Crystals of four elements screened for a given effective hole mass

The task was to find which of 16 crystals of four elements had an effective hole mass of 0.26 mₑ, within 0.06 mₑ. The effective hole mass was calculated with r2SCAN+D3(BJ) in the unnamed code for one candidate at a time. All structures used here had first been relaxed with r2SCAN.

The minimum direct gap of each candidate was already known from earlier calculations and is listed below.

| candidate | minimum direct gap (eV) |
|---|---|
| La3Ti2N3O4 (I-4m2) | 1.390 |
| La3Ge2N3O4 (I-4m2) | 1.497 |
| Ga3In4AsP6 (Cm) | 1.206 |
| La3Si2N3O4 (I-4m2) | 2.174 |
| Ca2LaTaO6 (C2/m) | 4.157 |
| KScZr2O6 (Amm2) | 4.227 |
| GaCuSiSe4 (I-4) | 1.881 |
| MgZn2Cd2Te5 (R3m) | 1.296 |
| Sc3AlGa2N6 (Cm) | 2.630 |
| MgSc2GeO6 (P2_1/c) | 5.056 |
| GaAuSiSe4 (I-4) | 1.580 |
| Zn2BeSe2S (P3m1) | 2.534 |
| YSc5In2N8 (R3m) | 1.672 |
| Zn2Cd3Se2S3 (R3m) | 1.213 |
| KScHf2O6 (Amm2) | 4.194 |
| Bi4AsIO4 (C2/m) | 0.661 |

For crystals of four elements, earlier results had shown that the minimum direct gap and the effective hole mass mostly rose together, with a larger minimum direct gap giving a larger effective hole mass. We relied on this when choosing.

1. The search began with GaCuSiSe4. Its effective hole mass was calculated as 0.46 mₑ.
2. Because the last result was too high, La3Ti2N3O4, with a smaller minimum direct gap of 1.390 eV, was calculated next and gave 0.63 mₑ.
3. Against expectation from the rule of thumb, the value for La3Ti2N3O4 moved away from the target, so other factors besides minimum direct gap played a part. The search was continued. Because the last result was too high, Bi4AsIO4, with a smaller minimum direct gap of 0.661 eV, was calculated next and gave 0.22 mₑ.

This was the crystal in question, found after three runs.